Films with (110) faces that contain oxygen screened by ionisation energy

Our candidates are 13 films with (110) faces that contain oxygen. The goal is an ionisation energy of 9.970 eV, within 0.100 eV. Each calculation uses PBE0@PBE in GPAW and covers one crystal. Before these calculations, the structures had been relaxed with PBE.

From earlier calculations, each candidate has a known band gap. The table collects them.

| candidate | crystal structure | film | band gap (eV) |
|---|---|---|---|
| SrCO3(110) | Pnma | 5.6 Å | 6.00 |
| Mg2SO(110) | P4/mmm | 9.7 Å | 5.17 |
| HfSiO4(110) | I4_1/amd | 11.7 Å | 7.04 |
| Al2O3(110) | C2/m | 8.6 Å | 5.69 |
| ZnO(110) | zinc blende | 6.5 Å | 3.70 |
| CaO(110) | rock salt | 6.8 Å | 4.38 |
| NbBO4(110) | I4_1/amd | 8.9 Å | 5.37 |
| Cd2As2O7(110) | C2/m | 5.6 Å | 4.46 |
| ZrSiO4(110) | I4_1/amd | 9.4 Å | 7.04 |
| SiO2(110) | I-42d | 7.1 Å | 6.22 |
| SnSiO4(110) | C222_1 | 15.8 Å | 5.04 |
| MgO(110) | rock salt | 7.5 Å | 4.18 |
| TaAlO4(110) | C2/m | 10.9 Å | 6.39 |

Earlier results for films with (110) faces that contain oxygen show that those with a larger band gap mostly have a higher ionisation energy. We use this to guide the choice. First candidate: Cd2As2O7(110). Its ionisation energy is 9.230 eV. We are below the target. So we look for a larger band gap. SnSiO4(110), at 5.04 eV, gives 10.043 eV. It meets the target within the tolerance. We have found our crystal.